Screening crystals that contain copper for a target formation energy

We want to find, among 11 crystals that contain copper, one whose formation energy is -0.622 eV/atom to within 0.080 eV/atom. Each candidate is calculated in turn with r2SCAN in the unnamed code. The mean atomic mass is already known for every candidate and is listed below.

| candidate | mean atomic mass (u) |
|---|---|
| AlCu2Sn3 (Fmm2) | 85.03 |
| CdCu2SnSe2S2 (Fmm2) | 72.53 |
| Al2CuAg (Heusler) | 56.34 |
| NiCu2Hg (P4/mmm) | 96.59 |
| AlGaCu2Te4 (I-4) | 91.77 |
| AlInCu2O4 (C2/m) | 41.61 |
| CdCuAgSiS4 (I-4) | 55.02 |
| Cd2Cu4Si2Te3Se5 (Cm) | 82.05 |
| In2Cu2SnSb (P-4m2) | 99.53 |
| CuAg3Ge4P4S4 (R3m) | 58.11 |
| Nb2Cu3O8 (P-1) | 38.80 |

Since earlier results for crystals that contain copper show that those with a higher mean atomic mass mostly have a higher formation energy, we let the mean atomic mass guide which candidate comes next.

Starting with Cd2Cu4Si2Te3Se5, the formation energy is -0.275 eV/atom.

That is too high, so a crystal with a lower mean atomic mass is next: CdCu2SnSe2S2, whose mean atomic mass is 72.53 u. It gives -0.494 eV/atom.

The target lies below this value. The next crystal should have a lower mean atomic mass, and CuAg3Ge4P4S4, at 58.11 u, is chosen. Its result is -0.175 eV/atom.

The value for CuAg3Ge4P4S4 moved against the expected direction, so the mean atomic mass is not all that counts here. We proceed with the remaining candidates. Because the result is too high, we choose AlInCu2O4 next, whose mean atomic mass of 41.61 u is lower. Its value is -1.747 eV/atom.

From a straight line through the previous two points, the target should correspond to a mean atomic mass near 53.42 u. CdCuAgSiS4, with 55.02 u, is the closest candidate left and comes out at -0.617 eV/atom.

This crystal therefore fulfils the search, which ends after five runs.